The task is to find which of 16 crystals of space group Imm2 has an effective hole mass of 0.44 mₑ, within 0.05 mₑ. We calculate the effective hole mass one candidate at a time with r2SCAN in VASP.

The table below lists the band gap of each candidate from earlier calculations.

```
candidate	band gap (eV)
GaInBP3	0.6
Al5AsP4	1.8
Al2GaP3	1.9
Al3Ga2Sb4As	0.9
AlGaIn3P5	1.6
AlIn2As3	0.8
AlGa4As4P	1.4
Cd2HgTe2S	0.5
SiGe2SnO8	2.6
MgZn2Hg2S5	1.4
AlIn2Sb3	0.6
In2BAsP2	0.6
AlGa6Sb7	0.6
Cd5TeSe3S	0.9
Ti2SiGeO8	1.9
AlIn2P3	1.8
```

Among crystals of space group Imm2, those with a larger band gap mostly have a larger effective hole mass, according to earlier results. We use this to choose the next candidate.

The search begins with In2BAsP2. Its effective hole mass comes out at 0.15 mₑ. That is too low, so the next candidate has a larger band gap: Al3Ga2Sb4As, at 0.9 eV. It gives 0.15 mₑ. Too low. The next choice is AlGa4As4P, with a larger band gap of 1.4 eV, and it returns 0.19 mₑ. Below target. Next comes Al5AsP4, with a larger band gap (1.8 eV), and the result is 0.45 mₑ. This crystal satisfies the target of 0.44 mₑ within the tolerance, and the search closes after four runs.